Goal of this search: a change in volume per atom of -1.36 % for CuO (P4_2/mmc), with a tolerance of 0.20 %. The setting varied is pressure. Calculations use PBE in VASP. Each run must use one of the listed settings. These are 2, 4, 6 and 8 GPa.

First try: 6 GPa. This gives -3.96 %. That is too low. One run does not show which way to go. So a second run follows at 8 GPa. It gives -5.13 %. A straight line through the last two runs reaches the target near 1.6 GPa. The closest available setting is 2 GPa. It gives -1.41 %. That is close enough to -1.36 %. The search stops after three runs.